# Finding the pressure that gives In2SbAs (P-4m2) its target lattice parameter c

We want the pressure at which the lattice parameter c of In2SbAs (P-4m2) comes to 6.34 Å, give or take 0.01 Å, and we are finding it with SevenNet-l3i5 in SevenNet. We can carry out the calculations at 0, 1.5, 3 and 4.5 GPa, and at no other settings.

First up is the run at 0 GPa, which gives 6.47 Å. So far the result is too high. Since pressure usually shortens the lattice parameters, we moved to 1.5 GPa next, and that gave 6.40 Å.

A linear estimate from the last two runs points to about 2.8 GPa. The nearest available setting is 3 GPa, and it gives 6.34 Å. That result falls inside the tolerance, which completes the search.

All runs from this round are collected below, oldest first.

```
pressure (GPa)  c (Å)
0                6.47
1.5              6.40
3                6.34
```